For CdSi2SnO7 (C2), the biaxial strain in the (001) plane is sought at which the minimum direct gap equals 2.630 eV to within 0.010 eV. The runs were made in Quantum ESPRESSO with PBE. Calculations can be carried out only at the following settings: -1.5, -0.75, 0, +0.75 and +1.5 %.

A first run was made at +0.75 %, giving 2.711 eV. This value is too high, and from a single run the direction of the correction cannot be told, so a second run was made at +1.5 %. It gave 2.632 eV. This agrees with the target of 2.630 eV within the tolerance. The search is therefore completed, after two runs.